## Search among crystals of three elements for a crystal with a set minimum direct gap

The question addressed is which of 10 crystals of three elements has a minimum direct gap of 3.23 eV, within 0.20 eV. The minimum direct gap is calculated one candidate at a time with r2SCAN in VASP. The structures used here had been relaxed beforehand with PBEsol. For all candidates, the mean atomic mass is known in advance. The values are given in the following table.

| candidate | mean atomic mass (u) |
|---|---|
| Mg5Cd2O7 (C2/m) | 32.74 |
| AgSbF4 (Cmmm) | 50.94 |
| Mg2Sn3O5 (Imm2) | 48.47 |
| K2BrCl (R-3m) | 48.39 |
| Ge2N2O (Cc) | 37.85 |
| Hf2SN2 (Immm) | 83.41 |
| YGaN2 (R-3m) | 46.66 |
| GaBP2 (R3m) | 35.62 |
| ZrGeTe4 (Cmc2_1) | 112.38 |
| Mg2SiO4 (spinel) | 20.10 |

The selection is guided by a trend seen in earlier results for crystals of three elements: where the mean atomic mass is higher, the minimum direct gap is mostly smaller.

A first calculation was made for AgSbF4, giving 1.92 eV. Since the result was too low, Mg5Cd2O7 was chosen next for its lower mean atomic mass of 32.74 u. A value of 3.12 eV was obtained. Since this crystal meets the target, it is taken as the result of the search, which required two runs.